## Value of biaxial strain in the (10-10) plane giving a required density for NbMo3N4 (P-6m2)

Sought: the biaxial strain in the (10-10) plane at which NbMo3N4 (P-6m2) has a density of 8.862 g/cm³, within 0.020 g/cm³. Calculated with r2SCAN in VASP. The available settings are limited to -2, -1, 0, +1 and +2 %.

First run at +2 %: 8.625 g/cm³. So far the result is too low, and because stretching a crystal usually lowers its density, the search moves to +1 %: 8.744 g/cm³. Taking the last two runs as a straight line, the target falls at about 0.0 %. The closest setting available, 0 %, yields 8.861 g/cm³. This is within the tolerance. The search is complete after three runs.